# A search among films with (110) faces that contain nickel for a specified maximum atomic spin moment

Among 8 films with (110) faces that contain nickel, a crystal with a maximum atomic spin moment of 3.085 μB, within 0.100 μB, is sought. The candidates are calculated individually with r2SCAN in the unnamed code. The crystal structures had been relaxed beforehand with PBEsol. Earlier calculations provide the density of states near the Fermi level for every candidate, as given in the following table.

| candidate | crystal structure | film | DOS within 0.2 eV of the Fermi level (states/eV per atom) |
|---|---|---|---|
| Ni5Pd3Pt2(110) | – | 9 Å, Pt at the surface | 1.1 |
| FeNi(110) | P4/mmm | 3.5 Å | 0.9 |
| MnCoNiPd(110) | Pmm2 | 8.5 Å | 0.6 |
| NiAuPd2(110) | – | 8 Å, Au at the surface | 0.9 |
| MnCoNiPt(110) | – | 8 Å, Mn at the surface | 0.7 |
| CoNiPd2(110) | – | 8 Å, Co at the surface | 1.1 |
| Mn2Ni5W3(110) | – | 9 Å, Mn at the surface | 0.7 |
| FeCo2Ni3(110) | P4mm | 3.5 Å | 1.0 |

Earlier results for films with (110) faces that contain nickel show that those with a higher density of states near the Fermi level mostly have a smaller maximum atomic spin moment. This relation guides the choice of the next candidate. The first candidate is MnCoNiPt(110), with a maximum atomic spin moment of 3.893 μB. The result is too high, so a crystal with a higher density of states near the Fermi level is taken next: FeNi(110), with a density of states near the Fermi level of 0.9 states/eV per atom. It gives 3.110 μB. Since the value is sufficiently close to the target of 3.085 μB, this is the crystal that was being looked for. The search required two runs.